The goal is the biaxial strain in the (0001) plane that brings the strain normal to the plane of Ga2O3 (R-3c) to 1.7 %, with a tolerance of 0.2 %. The runs use PBEsol in Quantum ESPRESSO. We can run calculations only at -3, -1.5, +1.5 and +3 %.

We start at -1.5 % and obtain 1.2 %. The current result is too low, and a crystal that is stretched in a plane usually gets thinner across it. The next run therefore uses -3 % and yields 2.4 %. Between -3 % and -1.5 % there is no further setting, and the target of 1.7 % sits between their results. Neither is within the tolerance. The search reports -1.5 % as the closest, at 1.2 %, and estimates by a straight line that the target lies near -2.1 %.